Screening of crystals that contain phosphorus for a target maximum zone-centre phonon frequency without LO shift

Among 13 crystals that contain phosphorus, the aim was to find one with a maximum zone-centre phonon frequency without LO shift of 300.86 cm⁻¹ within 5.00 cm⁻¹. The maximum zone-centre phonon frequency without LO shift was calculated for one candidate at a time with SevenNet-l3i5 in SevenNet 0.13.0. For each candidate, the volume per atom was already available from earlier calculations and is listed here.

```
candidate   structure  volume per atom (Å³)
In5As4P            Cm                 29.02
AlGa3In2P6       P3m1                 22.59
Y4PN3           Pm-3m                 16.97
Ga5AsP4            Cm                 21.33
Li3Bi2PS6       P-3m1                 19.94
NbP           WC type                 16.07
SiGeP2O          P2_1                 18.30
TaNbAsP          Imm2                 17.03
MgCdPb2P4         I-4                 28.03
In5As2P3          R3m                 27.68
Mg2SnPCl3      P4/mmm                 22.78
Ga3SbAsP         P3m1                 24.46
V6AlP            Pm-3                 12.95
```

Earlier results for crystals that contain phosphorus had shown a tendency for those with a larger volume per atom to have a lower maximum zone-centre phonon frequency without LO shift, and the search made use of this.

The initial candidate, SiGeP2O, gave a maximum zone-centre phonon frequency without LO shift of 750.80 cm⁻¹.

The value was above the target. A crystal with a larger volume per atom, In5As4P at 29.02 Å³, was calculated next and yielded 303.45 cm⁻¹.

This crystal met the requirement, and the search ended after two runs.